**Target strain normal to the plane of Cs4ZrHfI12 (R-3m): scan over biaxial strain in the (10-10) plane**

This search looked for the biaxial strain in the (10-10) plane at which Cs4ZrHfI12 (R-3m) had a strain normal to the plane of 1.5 %, within 0.1 %. All runs used PBEsol in the unnamed plane-wave code. Calculations were possible only at -2, -1, +1 and +2 %, so the search was restricted to these settings.

Starting at +1 %, the calculation returned -0.6 %. So far the value had been too low. It is established that a crystal that is stretched in a plane usually gets thinner across it, so -1 % was chosen for the next run, and it gave 0.7 %. The last two runs, joined by a straight line, pointed to about -2.2 %. The next run was therefore made at -2 %, the nearest available setting, and gave 1.5 %. This was within the tolerance, and the search ended there.

The table below lists all runs described above, in the order in which they were made.

```json
[
  {"strain (%)": 1, "normal strain (%)": -0.6},
  {"strain (%)": -1, "normal strain (%)": 0.7},
  {"strain (%)": -2, "normal strain (%)": 1.5}
]
```